**Setting the maximum zone-centre phonon frequency without LO shift of GeC (P6_3/mmc) through the pressure**

The question here is at which pressure the maximum zone-centre phonon frequency without LO shift of GeC (P6_3/mmc) reaches 895 cm⁻¹, within 1 cm⁻¹. I answered it with LDA calculations in GPAW. Keep in mind that we can run it at 0, 0.5, 1, 1.5 and 2 GPa, and at no other setting.

At 1 GPa, the first calculation gave 899 cm⁻¹. That is too high, and from one run alone it isn't clear which way to go, so the second run was at 0.5 GPa. It gave 896 cm⁻¹. That meets the target within the tolerance, so there was no need to go further. In all, the search used two runs.